### Which pressure gives Nb3P (I-42m) the wanted density

Here I determine the pressure at which Nb3P (I-42m) reaches a density of 8.6 g/cm³, within 0.1 g/cm³, by calculation with PBEsol in Quantum ESPRESSO. The settings available to me are 0, 5, 10 and 20 GPa, and nothing in between.

A first run at 10 GPa yields 8.4 g/cm³. With the value too low, I use the fact that pressure raises the density and pick 20 GPa next. This gives 8.7 g/cm³. With this I have met the target of 8.6 g/cm³ after two runs.